For AlIr (CsCl type), we seek the pressure at which the density equals 13.589 g/cm³ within 0.020 g/cm³, using PBE calculations in VASP 6.6.1. For reference, the available settings are 0, 2, 4, 6 and 8 GPa, and no others.

At 0 GPa, the first calculation yields 13.269 g/cm³. The value so far is too low. Since pressure raises the density, the next run moves to 2 GPa, which gives 13.382 g/cm³. A linear estimate based on the two most recent runs points to about 5.7 GPa. Running at the nearest setting, 6 GPa, gives 13.598 g/cm³. The search is complete: 6 GPa gives 13.598 g/cm³, within the tolerance.